Adjusting the pressure to set the lattice parameter b of AlGaIn4As6 (Cm)

For AlGaIn4As6 (Cm), the question is which pressure brings the lattice parameter b to 4.133 Å, within 0.004 Å. Runs with r2SCAN in VASP 6.6.1 settle it. Calculations are available only at the following settings: 0, 1, 2, 3 and 4 GPa.

The first run, at 3 GPa, gives 4.151 Å. It helps here to recall that pressure usually shortens the lattice parameters. The value obtained so far is too high, so the next run uses 4 GPa, on the side this indicates, and yields 4.133 Å. The run at 4 GPa, giving 4.133 Å, meets the target of 4.133 Å. In all, two runs were needed.